Which of 12 films that contain carbon has an electron affinity of 2.67 eV, to within 0.07 eV? We calculate the electron affinity with LDA in VASP 6.6.1, one candidate at a time. The geometries used here come from an earlier relaxation with PBEsol. We already have the band gap for each candidate from previous calculations:

```
candidate,crystal structure,film,band gap (eV)
TiSiC2(11-20),P3m1,9.7 Å,0.9
VAlC2(11-20),R3m,9.8 Å,0.7
SnGeSiC(11-20),P3m1,3.7 Å,0.7
SnC(110),zinc blende,"5.3 Å, H-capped",2.2
CdCN2(110),I-42d,13.8 Å,2.1
ZrSiC2(11-20),R3m,9.9 Å,0.7
Si3GeC2(100),Imm2,9.6 Å,0.6
Si3Ge2C(11-20),P3m1,3.6 Å,0.5
Si2GeC(010),Cm,6.8 Å,0.3
In2TeC(11-20),R3m,7.9 Å,0.6
ZnSiCS(11-20),R3m,9.9 Å,1.0
ZnSnTeC(11-20),R3m,3.8 Å,0.7
```

Earlier results for films that contain carbon show that those with a larger band gap mostly have a smaller electron affinity. This guides the choice of the next candidate. We calculate TiSiC2(11-20) first and obtain 3.65 eV. The result lies above the target. We therefore move to SnC(110), with a larger band gap of 2.2 eV, and obtain 2.64 eV. This result is within the tolerance of the target value, so the search stops, having needed two runs.